Screening crystals that contain carbon for a chosen value of the elastic constant C11

Among 13 crystals that contain carbon, the aim is to find one with an elastic constant C11 of 154 GPa, within 20 GPa, calculating one candidate at a time with PET-OMat-S in UPET 0.3.1.

Earlier calculations give the volume per atom of each candidate, as listed below.

| candidate | volume per atom (Å³) |
|---|---|
| ZrNb2CN2 (I4/mmm) | 11.6 |
| Si2Sn3C3 (P3m1) | 17.7 |
| Ge4PbC5 (R3m) | 13.4 |
| TiGeSnC (P3m1) | 19.0 |
| MgZn3C4N8 (R-3m) | 11.1 |
| Er2H2C (I-4m2) | 21.0 |
| Ta4Nb3C7 (R-3m) | 11.3 |
| NbW2C2N (P3m1) | 10.8 |
| Co6GeSnC2 (P4/mmm) | 10.9 |
| La3InC (Pm-3m) | 28.8 |
| V3AlC2 (P6_3/mmc) | 11.1 |
| Ti4ZnGaC2 (P-6m2) | 13.9 |
| GeSnPbC (P-4m2) | 24.1 |

Within crystals that contain carbon, earlier results show that the elastic constant C11 is mostly lower where the volume per atom is larger. This tendency guides the selection.

For La3InC, the first candidate, the elastic constant C11 comes out as 102 GPa.

Since the value is too low, a crystal with a smaller volume per atom is chosen next. This is Er2H2C, with 21.0 Å³, and it gives 83 GPa.

The result for Er2H2C moved away from the target, against the rule of thumb, so volume per atom is not all that counts. The search continues. Next comes TiGeSnC, chosen for its smaller volume per atom of 19.0 Å³ because the last result was too low, and it yields 101 GPa.

From a straight line through the last two points, a volume per atom of about 13.1 Å³ should meet the target. The nearest candidate left is Ge4PbC5, at 13.4 Å³, giving 304 GPa.

Drawing a straight line through the last two results places the target near a volume per atom of 17.5 Å³. The closest remaining candidate is Si2Sn3C3, with 17.7 Å³, which yields 158 GPa.

The tolerance is satisfied, which identifies this crystal as the one the search was looking for.